Target shear modulus within a group of crystals that contain gallium

Among 12 crystals that contain gallium, which one has a shear modulus of 38 GPa, within 4 GPa? r2SCAN calculations in the unnamed plane-wave code are run for one candidate at a time.

Volume per atom for each candidate, from earlier calculations:

| candidate | structure | volume per atom (Å³) |
|---|---|---|
| AlGaBAs3 | P3m1 | 19.798 |
| Sr6AlGaN6 | P-6 | 19.180 |
| Ga2SbP | Pmc2_1 | 24.223 |
| Sr3GaN3 | P6_3/m | 19.169 |
| GaAlP2 | P-4m2 | 20.418 |
| AlGa2P3 | I-4m2 | 20.362 |
| Lu5Y2GaN8 | P4/mmm | 13.286 |
| Al4GaCo5 | P4/mmm | 11.301 |
| AlGaCu2O4 | R-3m | 10.391 |
| GaInO3 | R-3 | 11.127 |
| Ga3InP4 | P3m1 | 21.585 |
| LuGaO3 | R3c | 11.156 |

For crystals that contain gallium, earlier results indicate that the shear modulus is mostly lower where the volume per atom is larger. The search uses this to decide which candidate to try.

1. First candidate: GaInO3, with 81 GPa.
2. Above the target. A larger volume per atom is needed, so Sr3GaN3 comes next, with 19.169 Å³. Its result is 41 GPa.

With 41 GPa, Sr3GaN3 is close enough to 38 GPa. The search ends after two runs.